Locating a crystal with a given minimum optical phonon frequency among crystals of space group R3m

The task is to find, among 10 crystals of space group R3m, a crystal whose minimum optical phonon frequency is 53.6 cm⁻¹ to within 2.0 cm⁻¹. Candidates are computed one by one with LDA in VASP 6.6.1. For each candidate the mean atomic mass is known in advance, as shown in the following table.

```
candidate,mean atomic mass (u)
AlGaSbAs,73.35
GaInSbAs,95.31
Ga2TeSe,86.50
Al3Ga2As5,59.50
Al5AsP4,33.37
ScZnInO4,41.31
In2CS,68.43
Ga2CS,45.88
AlBAsN,31.68
AlGa4In3As8,78.11
```

The choice is guided by what earlier results show for crystals of space group R3m, namely that a higher mean atomic mass mostly comes with a lower minimum optical phonon frequency. We start with AlGa4In3As8, whose minimum optical phonon frequency comes out as 39.0 cm⁻¹. That is too low, so next we take a crystal with a lower mean atomic mass: AlGaSbAs, whose mean atomic mass is 73.35 u. It gives 53.5 cm⁻¹. That matches 53.6 cm⁻¹ within the tolerance, so this crystal is the one sought, found after two runs.